# A screen of crystals that contain titanium for a given density of states near the Fermi level

The aim is to find, among 11 crystals that contain titanium, one with a density of states near the Fermi level of 0.53 states/eV per atom (tolerance 0.03 states/eV per atom). Candidates are calculated one by one using rVV10 in VASP. Structures were taken as relaxed with r2SCAN prior to the calculations reported here. The table below gives the known mean atomic mass for every candidate.

```
candidate   structure  mean atomic mass (u)
TiIr2Mo5        P-4m2                 114.0
Ti2Ta3C5         C2/m                  69.9
TiSi2            Cmcm                  34.7
TiSi             Cmmm                  38.0
Hf3TiN4          Imm2                  79.9
Zr2Ti3N5         C2/m                  39.6
Ti2NbN3        I4/mmm                  38.4
TiMo3            R-3m                  83.9
TiTaCo3Ru3      P-4m2                  88.6
TiCoN2           P3m1                  33.7
HfTi3Si4         Pmmm                  54.3
```

The choice was guided by earlier results for crystals that contain titanium: where the mean atomic mass is higher, the density of states near the Fermi level is mostly higher as well. The search begins with Ti2NbN3, whose density of states near the Fermi level comes out at 0.45 states/eV per atom. To bring the value up, a candidate with a higher mean atomic mass is needed. Zr2Ti3N5, whose mean atomic mass is 39.6 u, gives 0.42 states/eV per atom. Zr2Ti3N5 did not follow the expected tendency and moved away from the target, so mean atomic mass is only a partial guide. Further candidates follow. To bring the value up, a candidate with a higher mean atomic mass is needed. HfTi3Si4, whose mean atomic mass is 54.3 u, gives 0.53 states/eV per atom. The search ends with this crystal, whose result is within the tolerance.